## Matching a wanted effective hole mass among crystals of space group I-4

Among 10 crystals of space group I-4, we look for one with an effective hole mass of 0.401 mₑ, within 0.030 mₑ. The effective hole mass is calculated with r2SCAN+SOC in the unnamed plane-wave code for one candidate after another.

The band gap of each candidate is known from earlier calculations and is listed below.

| candidate | band gap (eV) |
|---|---|
| MgCuAgSiSe4 | 1.1 |
| AlCu2BSe4 | 1.8 |
| GaAgSnS4 | 1.9 |
| LiGaSnS4 | 2.7 |
| GaCu2BSe4 | 1.3 |
| InCu2BSe4 | 0.9 |
| NaGaSnS4 | 2.9 |
| Cd2SiGeP4 | 1.6 |
| GaAuSnS4 | 1.2 |
| Cd2SiGeAs4 | 0.5 |

For crystals of space group I-4, earlier results suggest that band gap and effective hole mass mostly rise together. A candidate with a larger band gap is therefore likely to have a larger effective hole mass, and we choose accordingly.

Our first candidate, Cd2SiGeAs4, has an effective hole mass of 0.096 mₑ. We fall short of the target, so the next candidate is MgCuAgSiSe4, with a larger band gap of 1.1 eV. Its result is 0.401 mₑ. The search is finished, since this crystal comes close enough to 0.401 mₑ. It took two runs.